At which biaxial strain in the (0001) plane does the density of K3Cu3As2 (R-3m) reach 3.842 g/cm³, within 0.010 g/cm³? Calculations with r2SCAN in VASP answer this. The choice is limited to -3, -1.5, 0, +1.5 and +3 %, since runs are possible only there.

A first run at −1.5 % yields 3.962 g/cm³. The value so far is too high. Since stretching a crystal usually lowers its density, the next setting is +1.5 %, which gives 3.814 g/cm³. The target lies between the results at −1.5 % and +1.5 %, so the next run is at 0 %, between them. It gives 3.887 g/cm³. The neighbouring settings 0 % and +1.5 % bracket the target of 3.842 g/cm³, but neither result lies within the tolerance. The closest is +1.5 %, with 3.814 g/cm³. A straight line between the two results reaches the target at about +0.9 %.